### How the pressure controls the density of CaFe2S4 (I4_1/amd)

We want the pressure at which CaFe2S4 (I4_1/amd) has a density of 4.06 g/cm³, give or take 0.03 g/cm³. To find it we run PET-OMat-S calculations with UPET 0.3.1. Keep in mind, though, that runs are possible at 0, 3, 6 and 9 GPa and nowhere in between.

Our opening run at 0 GPa yields 3.65 g/cm³. The value so far is too low, and since pressure raises the density, the next setting to try is 6 GPa, which gives 4.06 g/cm³. That result is within the tolerance, and the search ends.